Here the question is at what biaxial strain in the (001) plane the mean nearest-neighbour distance of Pt8Si7Ge (Pm) comes to 2.441 Å within 0.001 Å, and it is answered by SevenNet-0 calculations run in SevenNet. Only the settings -2.4, -1.2, 0, +1.2 and +2.4 % were accessible in the calculations.

At 0 %, the initial value is 2.436 Å. Given that stretching a crystal usually moves its atoms apart, and that the value so far is too low, the next setting is +2.4 %. It gives 2.442 Å. This lies within the tolerance, so the search ends here. To obtain 2.441 Å exactly, interpolation between the runs suggests a setting of about +2.00 %.